Target: a minimum direct gap of 2.137 eV for CdSe (zinc blende), within 0.030 eV. The setting varied is thickness of a film with (110) faces, and the minimum direct gap is calculated with MS2 using VASP 6.6.1. Structures used here had been relaxed beforehand with r2SCAN. Runs are available only at 4.4, 6.6, 8.8 and 11 Å.

A first calculation at 6.6 Å returns 1.748 eV. Since the value is too low and the direction is not yet known, a second run was made at 4.4 Å. It gives 2.136 eV. Since this is within tolerance, the search ends after two runs.